Calculations with EAM in LAMMPS 22 Jul 2025 were used to establish the biaxial strain in the (001) plane at which Ti2TaMo3 (Cmmm) attained a volume per atom of 16.95 Å³, with a tolerance of 0.04 Å³. The grid of settings comprised -2, -1, 0, +1 and +2 % only.

A first calculation was made at 0 % and gave 16.56 Å³. The run so far had given a value that was too low. The next setting, +1 %, was taken on the side indicated because stretching a crystal usually gives it more volume. It yielded 16.76 Å³. A straight line through the last two runs reached the target at about +1.9 %. The nearest available setting was +2 %, which gave 16.95 Å³. The result met the target of 16.95 Å³ within the tolerance, so no further runs were made.